Here we search for the share of O replaced by As that gives CdO (rock salt) a lattice parameter a of 4.70 Å, within 0.01 Å, using HSE06 in the unnamed code. The choice is limited to 0, 3.7, 6.25 and 12.5 %, the only settings at which runs can be made.

We start at 3.7 % and get 4.75 Å.
We are too high, and a single run says nothing about the direction. So we also run at 0 %, which gives 4.71 Å.
That is close enough to the target of 4.70 Å, and we are done after two runs.